The question to be answered is at which pressure the lattice parameter a of Os (hcp) reaches 2.7291 Å, within 0.0008 Å. It is answered by calculations with r2SCAN in VASP. The settings at which a calculation may be performed are restricted to 0, 2.5, 5 and 7.5 GPa.

First, the calculation is carried out at 0 GPa. The result is 2.7401 Å.

It is known that pressure usually shortens the lattice parameters. With the current value too high, the setting is therefore moved to 5 GPa, and 2.7294 Å is obtained. Since this lies within the tolerance, no further run is needed.